# Finding the thickness of a film with (110) faces at which InAs (zinc blende) reaches the wanted ionisation energy

This report tracks a search for the thickness of a film with (110) faces that brings the ionisation energy of InAs (zinc blende) to 4.88 eV within 0.01 eV, using PBEsol in SIESTA. Calculations can be run at 4.3, 8.6, 12.9 and 17.2 Å and at no other settings.

Starting at 17.2 Å gives 4.80 eV.

Result of the first run: too low, at the end of the range of settings. The search therefore continues on the one remaining side, with 8.6 Å, which gives 4.88 eV.

This is close enough to the target, and the search ends after two runs.